Selection by volume per atom among crystals that contain magnesium

Which of 13 crystals that contain magnesium has a volume per atom of 11.36 Å³, within 0.80 Å³? To answer this, the volume per atom is computed for each candidate in turn, with MACE-MPA-0 in MACE 0.3.16.

The candidates and their known mean atomic mass are listed below.

| candidate | structure | mean atomic mass (u) |
|---|---|---|
| Na2MgSiO4 | Pc | 20 |
| MgCrO4 | Cmcm | 23 |
| Mg7Zr | Fm-3m | 33 |
| MgCoGe2N4 | Cm | 36 |
| PrMg2Cd | Heusler | 75 |
| Mg2AuAs | Heusler | 80 |
| LuMg2 | P6_3/mmc | 75 |
| Mg2Zn3Te5 | Imm2 | 88 |
| BaMgAsCl | P4/nmm | 68 |
| MgSnSeC | I2_12_12_1 | 58 |
| Mg3Cu5O8 | Pm | 32 |
| MgSnO2 | P2_1/m | 44 |
| Mg2Zn3CdTe6 | P3m1 | 94 |

In selecting candidates, use was made of the observation that crystals that contain magnesium with a higher mean atomic mass mostly have a larger volume per atom, according to earlier results. For the first candidate, MgCoGe2N4, the volume per atom comes out as 12.93 Å³. Since the result is too high, Mg3Cu5O8 is chosen next for its lower mean atomic mass of 32 u. Its calculated value is 11.89 Å³. As the result lies within the tolerance, the search ended with this crystal.